### Choosing the biaxial strain in the (110) plane to tune the in-plane stress of Fe6CoPt (P4/mmm)

At which biaxial strain in the (110) plane does the in-plane stress of Fe6CoPt (P4/mmm) reach 3.4 GPa, within 0.7 GPa? Calculations with PBEsol in VASP answer this. We can run at -3, -1.5, +1.5 and +3 % and at no other setting.

Starting at -3 %, we obtain -6.7 GPa. So far the result is too low, and more stretching needs more tensile stress. The search therefore moves to +1.5 %, with 3.8 GPa. This lies close enough to the target of 3.4 GPa, and the search is complete after two runs. An interpolated setting of about +1.33 % would give exactly 3.4 GPa.